### Volume per atom of Si4SnC5 (P3m1) as a function of biaxial strain in the (11-20) plane

We search for the biaxial strain in the (11-20) plane that brings the volume per atom of Si4SnC5 (P3m1) to 11.82 Å³ ± 0.01 Å³, using GFN1-xTB in tblite. Only 0, +0.5, +1 and +1.5 % can be used as settings for the runs.

The first run, at 0 %, gives 11.65 Å³. The search moves to +1 %, because the value is too low and stretching a crystal usually gives it more volume. The result there is 11.82 Å³. That matches the target of 11.82 Å³ within the tolerance, and the search stops here.